We searched for the biaxial strain in the (0001) plane that gave AlInSbP (R3m) a volume per atom of 27.91 Å³, within 0.08 Å³. The calculations used r2SCAN+D3(BJ) in VASP. Runs were possible only at -2, -1, 0, +1 and +2 %.

The search began at −2 %, which gave 26.31 Å³. We had a value that was too low. The physics was clear: stretching a crystal usually gives it more volume. So −1 % came next. Its result was 26.70 Å³. Fitting a straight line to the last two points gave about +2.1 %. At +2 %, the nearest available setting, the value was 27.89 Å³. The target was 27.91 Å³, and this result fell within the tolerance. The search ended.